The aim was to find which of 13 crystals of space group Amm2 had a Debye temperature of 126 K, within 10 K. The Debye temperature was calculated with MACE-MPA-0+D3(BJ) in MACE for one candidate at a time.

For all candidates, the mean atomic mass was available beforehand. The values are listed below.

| candidate | mean atomic mass (u) |
|---|---|
| GaIn3As3P | 83.74 |
| Sc4ZrHfO10 | 38.10 |
| HfTiAl4O10 | 30.89 |
| K2PtIBr3 | 91.41 |
| MgTaVO6 | 39.13 |
| Mg2ZnCdO4 | 36.30 |
| MgHfTiO5 | 41.33 |
| CsScHf2O6 | 63.08 |
| GaIn3As2P2 | 78.25 |
| ZnSiO3 | 28.29 |
| Sr2ZrSnO6 | 48.12 |
| KScHf2O6 | 53.70 |
| KHf2BiO6 | 70.11 |

In earlier results for crystals of space group Amm2, crystals whose mean atomic mass was higher mostly had a lower Debye temperature. Candidates were chosen with this in mind.

The search began with KHf2BiO6, which gave a Debye temperature of 410 K.

To lower the result, a candidate with a higher mean atomic mass was selected, namely K2PtIBr3 (91.41 u). It gave 131 K.

The crystal was therefore the one sought, and the search concluded.